The target was a minimum direct gap of 1.2 eV, within 0.1 eV, among 14 crystals that contain gallium. Each candidate was calculated separately with G0W0@PBEsol in VASP 6.6.1. The crystal structures had been relaxed beforehand with PBEsol. The table below gave the known mean atomic mass of each candidate.

| candidate | mean atomic mass (u) |
|---|---|
| Ga3As2P (Imm2) | 65.0 |
| AlGaB2N4 (Amm2) | 21.8 |
| GaInBi2O6 (P-6m2) | 69.8 |
| AlGa2SbAs2 (Imm2) | 73.0 |
| Ga2InN3 (P-3m1) | 49.4 |
| LiGaO2 (P4/mmm) | 27.2 |
| Ga3AlAs4 (P-4m2) | 67.0 |
| GaInCu2O4 (P2/m) | 47.0 |
| GaB2N3 (Imm2) | 22.2 |
| Ga3AlN4 (P-43m) | 36.5 |
| Ga4AsP3 (P-4m2) | 55.8 |
| Al2GaInSe6 (Pm) | 71.2 |
| AlGa3P4 (Amm2) | 45.0 |
| GaBSbP (P3m1) | 58.3 |

Earlier results for crystals that contain gallium had shown that those with a higher mean atomic mass mostly had a smaller minimum direct gap. This guided the choice of candidates.

Ga2InN3 was calculated first and gave 2.1 eV. Since the value was above the target, the search moved to a higher mean atomic mass with Ga3As2P, at 65.0 u, which gave 1.7 eV. A result that high called for a higher mean atomic mass. The next candidate, Al2GaInSe6, with a mean atomic mass of 71.2 u, gave 1.8 eV. Contrary to the rule of thumb, Al2GaInSe6 gave a result further from the target. The mean atomic mass evidently did not decide everything, and the search continued. A result that high called for a higher mean atomic mass. The next candidate, AlGa2SbAs2, with a mean atomic mass of 73.0 u, gave 1.2 eV. With this result, the crystal that had been sought was found after four runs.